Selecting among crystals of space group C2/m that contain palladium by shear modulus

There are 12 crystals of space group C2/m that contain palladium to choose from. We look for one with a shear modulus of 58 GPa, within 3 GPa, calculating one candidate at a time with PET-OMat-S in UPET 0.3.1.

The volume per atom of each candidate has been calculated before. The table that follows reports these results.

```
candidate	volume per atom (Å³)
K4NiPdAs4	28.299
Co3PdSi8	13.569
AuPd3Sn4	21.376
FeCo2Pd2	13.048
Cu2Pd5	14.411
Co5Pd3	12.740
AgHgPd2	17.306
Au4Pd	17.361
Cd4Pd3	21.173
NaLiPd6	15.449
Ni5Pd2	12.179
Ni7Pd	11.404
```

Among crystals of space group C2/m that contain palladium, a larger volume per atom has in earlier results mostly gone together with a lower shear modulus. The search draws on this tendency. Starting with Ni7Pd, we obtain 85 GPa. The next candidate, AgHgPd2, has a larger volume per atom of 17.306 Å³, since the last result was too high. It gives 34 GPa. A straight line through the last two results puts the target at a volume per atom of about 14.529 Å³. Among the remaining candidates, Cu2Pd5 comes nearest with 14.411 Å³, and it gives 45 GPa. Since the value is too low, the next candidate should have a smaller volume per atom. For Ni5Pd2 (12.179 Å³), the result is 71 GPa. Through the two latest results we draw a straight line, which meets the target near a volume per atom of 13.295 Å³. We take FeCo2Pd2, with 13.048 Å³, and obtain 57 GPa. This lies within the tolerance. This crystal is the one that was sought.